For InAu (P4/mmm), the question is which strain along [001] under uniaxial stress gives a mean nearest-neighbour distance of 3.059 Å within 0.004 Å. Each run is a PBE calculation in VASP 6.6.1. The answer is limited to the computed settings, which are 0, +1, +2 and +3 %.

A first calculation at 0 % yields 2.980 Å. The current result is too low, and stretching a crystal usually moves its atoms apart. The search therefore moves to +1 %. This gives 3.009 Å. A linear estimate through the last two points gives about +2.7 %, so the next run is at +3 %. It yields 3.061 Å. The run at +3 % gives 3.061 Å, which meets the target of 3.059 Å.